Looking through crystals that contain gallium to match a required band gap

I wanted to find out which of 12 crystals that contain gallium had a band gap of 2.324 eV, within 0.100 eV. The candidates were calculated one at a time with r2SCAN in the unnamed code.

Earlier calculations had given the mean nearest-neighbour distance for each candidate, as shown in the following table.

```
candidate    structure  mean nearest-neighbour distance (Å)
AlGaIn2O6        P-6m2                               1.9595
Ga6Sb2AsP3        P3m1                               2.4223
GaIn3AsN3         P3m1                               2.1925
La2GaAg3O6        C2/m                               2.1009
Ga2SbP          Pmc2_1                               2.4397
Ga2AgAsSe2       I-4m2                               2.4783
AlGa3As2N2        Cmm2                               2.1033
YAl2GaN4            Pm                               1.9288
Al3GaP2N2       I4/mmm                               2.2952
Y3Sc4GaN8         Pmmm                               2.2683
GaPt3       Cu3Au type                               2.7632
Ga2AsP          P2_1/m                               2.3554
```

Among crystals that contain gallium, a larger mean nearest-neighbour distance had mostly come with a smaller band gap in earlier results, so this trend was followed when picking candidates.

The search began with GaIn3AsN3. Its band gap came out as 0.000 eV.

This was too low, so a crystal with a smaller mean nearest-neighbour distance was chosen next: YAl2GaN4, whose mean nearest-neighbour distance was 1.9288 Å. It gave 2.578 eV.

A straight line through the last two results put the target at a mean nearest-neighbour distance of about 1.9548 Å. Of the remaining candidates, AlGaIn2O6 came closest, with 1.9595 Å, and it gave 2.513 eV.

Because the result was too high, the search turned to a larger mean nearest-neighbour distance. La2GaAg3O6, with a mean nearest-neighbour distance of 2.1009 Å, gave 2.355 eV.

This was the crystal that was being looked for, so the search ended.